Searching among crystals that contain oxygen for a prescribed effective electron mass

To identify, among 11 crystals that contain oxygen, a crystal with an effective electron mass of 0.172 mₑ to within 0.020 mₑ, LDA calculations in CP2K are carried out for one candidate after another. Before these calculations, the structures were relaxed using PBEsol. Previous calculations provide the minimum direct gap for all of the candidates. These values are given below.

```
candidate          minimum direct gap (eV)
Mg4ZnCdO6 (P-3m1)                     2.03
TiSnPb2O6 (R3m)                       2.56
YScGa2O6 (R3)                         3.51
AlInCu2O4 (P-3m1)                     1.37
YIn3O6 (R3)                           2.04
RbYSn2O6 (I-42m)                      1.19
La2SeO2 (P-3m1)                       2.61
K3As5O9 (P31m)                        2.85
Ge3N2O3 (Cmc2_1)                      1.23
LaSc2AlO6 (R3)                        4.20
GeSn3O8 (C2/m)                        0.66
```

Earlier results for crystals that contain oxygen show that those with a larger minimum direct gap mostly have a larger effective electron mass, and this guides the choice of candidate.

First in line is La2SeO2, with a calculated effective electron mass of 0.656 mₑ. The next candidate, RbYSn2O6, has a smaller minimum direct gap, namely 1.19 eV, since the last result was too high. Its value is 0.291 mₑ. A linear estimate places the target at a minimum direct gap of about 0.73 eV, and the remaining candidate nearest to it is GeSn3O8, whose minimum direct gap is 0.66 eV. Its result is 0.160 mₑ. The result agrees with the target of 0.172 mₑ to within the tolerance, so this crystal is the one required.